This search looked for the pressure that brought the volume per atom of NbRu (P4/mmm) to 15.78 Å³, within 0.04 Å³, using PET-OMat-S calculations in UPET. Only 0, 3, 6 and 12 GPa were available as settings for the runs.

The starting point was 0 GPa, where the value came out as 16.10 Å³. The last value was too high. The next setting, 6 GPa, was taken from the side indicated by the fact that pressure lowers the volume per atom, and the run gave 15.70 Å³. The target was enclosed by the results at 0 GPa and 6 GPa, and 3 GPa, lying between them, came next. The value there was 15.89 Å³. The search ended without a match. Settings 3 GPa and 6 GPa are neighbours, and their results bracketed 15.78 Å³, yet both fell outside the tolerance. 6 GPa came closest at 15.70 Å³, and linear interpolation placed the target near 4.7 GPa.